A search among crystals that contain zirconium for a wanted Young's modulus

We seek, among 8 crystals that contain zirconium, a crystal with a Young's modulus of 246.1 GPa. A deviation of 10.0 GPa is accepted. Each candidate is calculated separately with PET-OMat-S, using UPET.

The mean nearest-neighbour distance of each candidate is known from earlier calculations. The values are listed below.

| candidate | mean nearest-neighbour distance (Å) |
|---|---|
| ZrFePd (Imma) | 2.69 |
| ZrNiGe (half-Heusler) | 2.55 |
| Zr2NbCN2 (P3m1) | 2.26 |
| Sr2ZrNbO6 (P4/mmm) | 2.23 |
| Zr4Si3Ge (P2/m) | 2.73 |
| ZrHf2Ti2N5 (R3m) | 2.20 |
| Zr3Ti2Al (R32) | 3.01 |
| SrZrGa2Pb2 (Amm2) | 2.97 |

We draw on earlier results for crystals that contain zirconium. In these, a larger mean nearest-neighbour distance usually comes with a lower Young's modulus. The search is guided accordingly.

The first candidate is SrZrGa2Pb2. Its Young's modulus comes out as 35.0 GPa.

Too low. We move to a smaller mean nearest-neighbour distance and select Zr2NbCN2, with 2.26 Å. There the value is 350.5 GPa.

A straight line through the two latest results suggests a mean nearest-neighbour distance of about 2.49 Å. Since ZrNiGe lies nearest, at 2.55 Å, it is calculated next. The value is 194.2 GPa.

The search ends here without a match. The results so far, together with the rule that guided the search, place the wanted crystal at a mean nearest-neighbour distance between 2.26 Å and 2.55 Å. None of the untried candidates lies in that range. The closest result was that of ZrNiGe, at 194.2 GPa.